## Determination of the biaxial strain in the (0001) plane at which WSe2 (P6_3/mmc) attains a prescribed minimum direct gap

The following question is considered: at which biaxial strain in the (0001) plane is a minimum direct gap of 1.363 eV obtained for WSe2 (P6_3/mmc), within 0.010 eV? It is answered by calculations with mBEEF in VASP. Prior to these calculations, the structures had been relaxed with r2SCAN+D3(BJ). The settings open to calculation are restricted to 0, +0.75, +1.5 and +2.25 %.

The starting point is 0 %, for which 1.522 eV is found.
A value that is too high was obtained in the first run, which used the end point of the range of settings. The remaining settings all lie on one side of it, and +1.5 % is taken next. It gives 1.356 eV.
This value lies within the tolerance of the target, so the search is concluded after two runs.